The task is to find, among 13 crystals of three elements, a crystal with a longitudinal speed of sound of 9.3 km/s to within 0.2 km/s. Each candidate is calculated in turn with r2SCAN in the unnamed plane-wave code.

The table below gives the volume per atom of each candidate, taken from earlier calculations.

```
candidate,structure,volume per atom (Å³)
TaNbC,P3m1,13.964
ZrTaC2,R-3m,11.985
TaVN,P4/nmm,11.528
HfGeO4,I4_1md,10.985
ZnHg2S3,Imm2,23.634
AlBO3,R-3c,7.913
FeCo2Ge,Heusler,11.592
Ta2VN3,P-6,10.665
Al2RhRu,P4/mmm,13.211
NaBiO3,R3c,13.163
Ti2CO,R-3m,9.989
ZrNbB4,P6/mmm,9.724
ThAsTe,P4/nmm,27.672
```

Previous results for crystals of three elements suggest that their longitudinal speed of sound mostly falls as the volume per atom rises, being lower where the volume per atom is larger. This relation guided which candidates were tried. The search starts with HfGeO4, for which the longitudinal speed of sound is 6.8 km/s. This is too low, so a crystal with a smaller volume per atom comes next: ZrNbB4, whose volume per atom is 9.724 Å³. It gives 9.4 km/s. That places it within the tolerance, and the search concludes after two runs.